Among 10 crystals that contain lutetium, one with a formation energy of −2.383 eV/atom, within 0.100 eV/atom, is to be found. Candidates are calculated one at a time with PBEsol in VASP.

The candidates and their volume per atom, taken from earlier calculations:

| candidate | volume per atom (Å³) |
|---|---|
| CaLu2CrO6 (R-3) | 12.37 |
| LuAl2InO6 (Cm) | 11.99 |
| LuCuSn (P6_3mc) | 19.84 |
| Lu3Y3Ta2O14 (C2) | 12.89 |
| Lu2MgO4 (I4/mmm) | 11.42 |
| Lu2SO2 (P-3m1) | 15.13 |
| LuHfAlO5 (Amm2) | 12.90 |
| LuGa2Ni2 (I4/mmm) | 15.33 |
| Lu2CuO4 (I4/mmm) | 11.64 |
| LuMg3 (Cu3Au type) | 23.90 |

The choice was guided by earlier results for crystals that contain lutetium: where the volume per atom is larger, the formation energy is mostly higher as well.

A first calculation, for Lu3Y3Ta2O14, gives −3.489 eV/atom. Too low. Next comes LuGa2Ni2, whose volume per atom is larger (15.33 Å³). Result: −0.536 eV/atom. From a straight line through the two latest results, a volume per atom of about 13.80 Å³ is expected to meet the target. LuHfAlO5, with 12.90 Å³, is nearest among the remaining ones. Result: −3.338 eV/atom. Below target, so the next candidate has a larger volume per atom: Lu2SO2 at 15.13 Å³, giving −3.227 eV/atom. Between 15.13 Å³ and 15.33 Å³ is where the volume per atom of the wanted crystal is expected to lie, according to the results obtained and the rule followed. No untried candidate is found there, so the search is ended without a match. Of the crystals computed, Lu2SO2 came closest, at −3.227 eV/atom. In total, four runs were made.